Identification of a crystal with a prescribed elastic constant C44 among crystals of two elements

Which of 12 crystals of two elements has an elastic constant C44 of 83.7 GPa, to within 5.0 GPa, is determined by calculating one candidate after another with PET-MAD-S 1.6 in UPET 0.3.1.

The following table lists the volume per atom of the candidates as determined in earlier calculations.

| candidate | volume per atom (Å³) |
|---|---|
| FeSi (P2_13) | 10.711 |
| Hf3Ru2 (P6_3/m) | 19.473 |
| ZrAs (rock salt) | 20.414 |
| HgTe (wurtzite) | 35.596 |
| Ta3W4 (R3) | 16.729 |
| NaSn3 (Cu3Au type) | 26.078 |
| Ga13C2 (R-3m) | 19.485 |
| InPt7 (Fm-3m) | 15.731 |
| ZnAg (CsCl type) | 15.566 |
| WGe2 (I4/mmm) | 15.020 |
| LuMg (CsCl type) | 25.492 |
| WO2 (rutile) | 10.995 |

Earlier results for crystals of two elements show that those with a larger volume per atom mostly have a lower elastic constant C44. This was used to guide the choice of candidates. Starting with WGe2, a value of 137.8 GPa is obtained. This result is too high, so a crystal with a larger volume per atom is taken next: ZrAs, with a volume per atom of 20.414 Å³. It gives 30.7 GPa. From a linear estimate, a volume per atom of about 17.745 Å³ is expected to give the target. The calculation is therefore performed for Ta3W4 (16.729 Å³), the closest remaining candidate, giving 80.9 GPa. This crystal is thus the one sought, and no further candidates were calculated. In total, three runs were made.